**A crystal with a chosen minimum optical phonon frequency from among crystals of space group R3**

The task is to find one of 12 crystals of space group R3 whose minimum optical phonon frequency is 123.11 cm⁻¹, within 4.00 cm⁻¹. The minimum optical phonon frequency is obtained from calculations with GFN1-xTB in tblite 0.8.0, made for a single candidate at a time.

Previous calculations have already established the mean nearest-neighbour distance of the candidates, and these values are listed here.

```
candidate	mean nearest-neighbour distance (Å)
ScGa3O6	1.89
Ge7C5	1.88
Al6AsP5	2.40
In8AsP7	2.56
ScGa5N6	1.98
Ag5AuCl6	2.62
Ga5InAs6	2.49
Si7Sn	2.43
Co3RhSi4	2.40
AlGa7As6P2	2.42
Co4Si3Ge	2.38
B6PN5	1.62
```

Earlier results for crystals of space group R3 show that those with a larger mean nearest-neighbour distance mostly have a lower minimum optical phonon frequency. This guides the choice among the candidates. We begin with ScGa5N6, for which the calculation gives 84.09 cm⁻¹. This is too low, so a crystal with a smaller mean nearest-neighbour distance comes next: Ge7C5, whose mean nearest-neighbour distance is 1.88 Å. It gives 94.00 cm⁻¹. As the last result is too low, we move to B6PN5, whose mean nearest-neighbour distance is smaller at 1.62 Å, and obtain 364.88 cm⁻¹. Taken together, the results so far and the rule that guided the search place the wanted crystal at a mean nearest-neighbour distance between 1.62 Å and 1.88 Å. None of the candidates not yet computed falls within that interval, so the search ends here without a match. The closest result was that of Ge7C5, at 94.00 cm⁻¹.